Which of 8 crystals that contain arsenic has a maximum zone-centre phonon frequency without LO shift of 259.4 cm⁻¹, within 10.0 cm⁻¹? We calculate the maximum zone-centre phonon frequency without LO shift one candidate at a time with PET-OMat-S in UPET 0.3.1. The mean atomic mass of each candidate is known beforehand and is shown below.

```
candidate   structure  mean atomic mass (u)
Ga2InSbAs2      I-4m2                  87.6
Al3SbAs2        I-4m2                  58.8
Al2AsP           P3m1                  40.0
Li2As2C        I4/mmm                  35.1
TlAsS2           R-3m                  85.9
GaNi2As        Pmc2_1                  65.5
Co2NiAuAs2      P-62m                  87.2
Ga2BSb2As        Imm2                  78.1
```

Past results for crystals that contain arsenic point the way: a higher mean atomic mass has mostly come with a lower maximum zone-centre phonon frequency without LO shift, and the choice follows from that.

First up is Ga2InSbAs2, with a maximum zone-centre phonon frequency without LO shift of 226.0 cm⁻¹. Below the target. TlAsS2 has a lower mean atomic mass, 85.9 u, and gives 251.5 cm⁻¹. This is the crystal we were looking for, so the search stops here.